Finding the right share of Nb replaced by Sn for a target distance to the site's neighbours of NbC (rock salt)

At what share of Nb replaced by Sn is the distance to the site's neighbours of NbC (rock salt) equal to 2.2600 Å, within 0.0070 Å? We settle this with PBE calculations in VASP. Keep in mind that the runs are limited to 0, 6.25, 12.5 and 25 %.

Our first calculation is at 0 %, and it gives 2.2415 Å. We started at the edge of the range and landed too low. From here the search can only go one way, so we try 6.25 %. This gives 2.2766 Å. The results for the neighbouring settings 0 % and 6.25 % bracket 2.2600 Å, but both fall outside the tolerance. The nearest is 6.25 %, at 2.2766 Å. If we interpolate in a straight line, the target sits at about 3.3 %.